# Search over strain along [100] under uniaxial stress for a given uniaxial stress of AlAgSe2 (I-42d)

The runs below seek the strain along [100] under uniaxial stress at which AlAgSe2 (I-42d) has a uniaxial stress of -0.652 GPa, within 0.070 GPa. All of them were carried out with PBEsol in the unnamed plane-wave code. Because runs are possible only at -2, -1, +1 and +2 %, any setting outside this list lies beyond what the data set can address.

The search begins at +2 %, where the result is 0.726 GPa. The value so far was too high, and since more stretching needs more tensile stress, the search moved to +1 %, which gave 0.357 GPa.

A linear estimate from the last two runs places the target near -1.7 %, so the next run is made at the nearest available setting, -2 %. It yields -0.678 GPa. This meets the target of -0.652 GPa within the tolerance, and the search stopped after three runs in total.